The question is at which biaxial strain in the (001) plane the band gap of SiGeO4 (Cmmm) reaches 5.39 eV, within 0.02 eV. Calculations with PBE0@PBE in GPAW 26.7.0 answer it. The crystal structures were relaxed with PBE before these calculations. Runs are available only at -1.5, -0.75, 0, +0.75 and +1.5 %.

Run one is at 0 % and gives 5.28 eV. The value is below the target. The direction is not yet known. A second run at +0.75 % gives 5.18 eV. A straight line through the last two results meets the target near -0.82 %. The run at -0.75 % gives 5.38 eV. This is within the tolerance of the target, so the search stops.